This section locates the biaxial strain in the (001) plane at which the calculated volume per atom of NaLi4Ag3S4 (P-43m) equals 18.457 Å³, within 0.030 Å³. All runs use PBE in VASP 6.6.1. Only the settings -1, 0, +1 and +2 % are admissible for the calculations.

We start at +2 % and obtain 18.871 Å³. 0 % is chosen next because the value is too high and stretching a crystal usually gives it more volume. This run gives 18.458 Å³. This value falls inside the tolerance, which concludes the search.